This section traces a search for the biaxial strain in the (0001) plane at which the band gap of Nb2PbO6 (R3) equals 2.64 eV, within 0.01 eV, based on PBE calculations performed in CP2K 2026.2. The crystal structures entering these calculations had been relaxed with PBEsol in a prior step. It should be kept in mind that the calculations were restricted to 0, +0.5, +1 and +1.5 %.

Starting at 0 %, the result is 2.68 eV.

A value that is too high at the very end of the range leaves only one direction open. The search accordingly moves to +1 %, where the result is 2.61 eV.

The last two runs, joined by a straight line, point to roughly +0.57 %. At +0.5 %, the closest setting available, the value is 2.64 eV.

The value falls within the tolerance, and the search stops here, having used three runs.

For reference, all of these runs are collected in the following table in the order they were made.

| strain (%) | band gap (eV) |
|---|---|
| 0 | 2.68 |
| 1 | 2.61 |
| 0.5 | 2.64 |